We want the biaxial strain in the (001) plane at which Y2CdS4 (spinel) has a density of 3.812 g/cm³. A deviation of up to 0.009 g/cm³ is acceptable. The calculations use PET-OMat-S in UPET. Runs are available only at -3, -1.5, 0, +1.5 and +3 %.

First run: at +3 %, the result is 3.780 g/cm³.
So far the value is too low. We know that stretching a crystal usually lowers its density. The search therefore moves to +1.5 %. The result is 3.816 g/cm³.
This meets the target within the tolerance. The search took two runs.